For BaCaTi2O6 (Pmm2), the biaxial strain in the (100) plane is sought at which the minimum direct gap comes to 3.75 eV, within 0.04 eV. Each run is a calculation with HSE06 in the unnamed code. The set of settings at which calculations were possible is limited to -2.4, -1.2, 0, +1.2 and +2.4 %.

The first calculation, at 0 %, gives 3.98 eV. The value lies above the target. To establish the direction in which to proceed, a second run is made at -2.4 %, with the result 3.57 eV. A straight line through the last two results reaches the target at about -1.3 %. The nearest available setting is -1.2 %, which gives 3.76 eV. With this result inside the tolerance, the search is complete after three runs.